We have 9 crystals that contain antimony. We want one whose effective hole mass is 0.08 mₑ, give or take 0.02 mₑ. The effective hole mass comes from r2SCAN calculations in the unnamed plane-wave code, one crystal after another. Before these calculations, the structures had been relaxed with PBE.

From earlier calculations, the minimum direct gap of each candidate is known:

```
candidate	structure	minimum direct gap (eV)
Al2Ga3SbAs4	Imm2	0.800
Al5Sb2P3	R3m	0.815
V2MnCoSb2	R3m	0.365
Al2Ga2InSb5	R3m	0.300
GaAlSb2	Cm	0.628
KSbSe2	P2/c	1.510
Al5Sb2As2P	Cm	1.446
TaSn2SbO6	I4/m	1.393
Ca2TaSbO6	I4/m	1.900
```

Among crystals that contain antimony, earlier results link minimum direct gap and effective hole mass: those with a larger minimum direct gap mostly have a larger effective hole mass. This helps us pick.

1. We start with Al2Ga3SbAs4. The result is 0.15 mₑ.
2. Too high. We move to a smaller minimum direct gap and pick V2MnCoSb2, whose minimum direct gap is 0.365 eV. This gives 0.72 mₑ.
3. V2MnCoSb2 breaks the rule of thumb. Its result moved away from the target. Clearly minimum direct gap is not the only factor. We go on. Since the result is too high, we choose a crystal with a smaller minimum direct gap. This is Al2Ga2InSb5, at 0.300 eV. Its result is 0.08 mₑ.

So this is the crystal we were looking for.